How the strain along [0001] under uniaxial stress was adjusted to set the transverse strain of Al2O3 (R3m)

We searched for the strain along [0001] under uniaxial stress at which Al2O3 (R3m) had a transverse strain of -0.253 %, allowing a deviation of 0.030 %. All runs used PBEsol in VASP 6.6.1. We restricted ourselves to -2.4, -1.2, +1.2 and +2.4 %, because no calculations could be carried out at any other setting.

We began with a run at -2.4 %, which gave 0.445 %.

At this point the value was too high. We knew that a crystal that is stretched in one direction usually shrinks across it, so we chose -1.2 % as the next setting, on the side that this pointed to. It gave 0.210 %.

A linear estimate from the last two runs put the target near +1.2 %. We used +1.2 %, the closest setting we could take, and obtained -0.188 %.

The direction was right and the step too small. A run further on, at +2.4 %, gave -0.357 %.

The search ended without a setting that worked. The target of -0.253 % lay between the results for +1.2 % and +2.4 %, which were neighbours among the available settings, but neither result was within the tolerance. The closer one was +1.2 %, with -0.188 %. A straight line between the two results reached the target at about +1.7 %.